Pressure of BeSe (zinc blende) as a function of biaxial strain in the plane normal to [001], and where it meets the target

The task was to find, by calculation with PBEsol in the unnamed plane-wave code, the biaxial strain in the plane normal to [001] at which BeSe (zinc blende) has a pressure of −1.03 GPa within 0.20 GPa. I should say that runs are possible at -3, -2.5, -1.5, +0.5, +1, +1.5, +2, +2.5 and +3 % and at nothing in between.

The first setting tried was +3 %, and it gave −2.53 GPa.

Up to now the value is too low. It is known that stretching a crystal lowers the pressure in it. Following that, the search moves on to +2 %, where the result is −1.75 GPa.

The linear estimate from the two latest runs is about +1.08 %. At +1 %, the nearest setting available, the result was −0.91 GPa.

That meets the target within the tolerance, so there was no need to go further. In all, the search used three runs.

For reference, this is the full list of runs, in the same order as they were carried out.

\begin{tabular}{lr}
\hline
strain (\%) & pressure (GPa) \\
\hline
3 & -2.53 \\
2 & -1.75 \\
1 & -0.91 \\
\hline
\end{tabular}